For YIr2Si2 (I4/mmm), the aim was to find the pressure at which the volume per atom came to 16.029 Å³, to within 0.050 Å³. This was done by calculations with r2SCAN, using the unnamed plane-wave code. Calculations could be performed at 0, 3, 6 and 9 GPa, and at these settings alone.

At 0 GPa, the first calculation yielded 16.393 Å³. The value obtained so far was too high. Since pressure lowers the volume per atom, the next run used 3 GPa, which gave 16.141 Å³.

Since the last step had moved toward the target without reaching it, the search went on to 9 GPa. This gave 15.696 Å³. Since the results at 3 GPa and 9 GPa lay on either side of the target, 6 GPa was chosen next, between them. The value there was 15.910 Å³. Neither of the neighbouring settings 3 GPa and 6 GPa gave a result within the tolerance, although the target of 16.029 Å³ lay between them. Of the two, 3 GPa was closer, with 16.141 Å³. By a straight line between the results, the target corresponded to about 4.5 GPa.